Matching a set maximum zone-centre phonon frequency without LO shift within a group of crystals of space group Ccce

Goal: a maximum zone-centre phonon frequency without LO shift of 826.64 cm⁻¹ ± 9.00 cm⁻¹ among 10 crystals of space group Ccce. Candidates are calculated one by one (PBEsol, the unnamed code).

Each candidate's volume per atom, taken from earlier calculations, is listed below.

| candidate | volume per atom (Å³) |
|---|---|
| Al4Pd | 17.208 |
| In4Au | 24.223 |
| AuSi4 | 15.977 |
| In4Ni | 21.929 |
| CuSn4 | 23.338 |
| AuPb4 | 28.235 |
| Bi2SeO6 | 13.797 |
| Al4Pt | 17.393 |
| ZnAl4 | 17.447 |
| Al4Cu | 16.533 |

Earlier results for crystals of space group Ccce show that those with a larger volume per atom mostly have a lower maximum zone-centre phonon frequency without LO shift. This guides the choice.

First: AuPb4, giving 110.35 cm⁻¹.

Too low. Next is Bi2SeO6, whose volume per atom is smaller (13.797 Å³). Result: 824.96 cm⁻¹.

This is the crystal sought. The search took two runs.